Finding the biaxial strain in the (0001) plane that gave Ti2ZnGeO6 (R3) a set minimum direct gap

Task: find the biaxial strain in the (0001) plane at which the minimum direct gap of Ti2ZnGeO6 (R3) reached 1.79 eV, within 0.01 eV. Calculations were run with PBEsol in VASP. The crystal structures had been relaxed with r2SCAN before these calculations. We could run the calculations at -3, -2, -1 and 0 %, and at no other settings.

First run at -3 %: 1.52 eV. The first run had used a setting at one end of the range, and its result was too low. Only settings on one side were left, so -1 % came next. It gave 1.67 eV. From a straight line through the last two points, the target lay at about +0.6 %. At 0 %, the nearest available setting, the result was 1.79 eV. The search ended here, since the result was inside the tolerance. Total: three runs.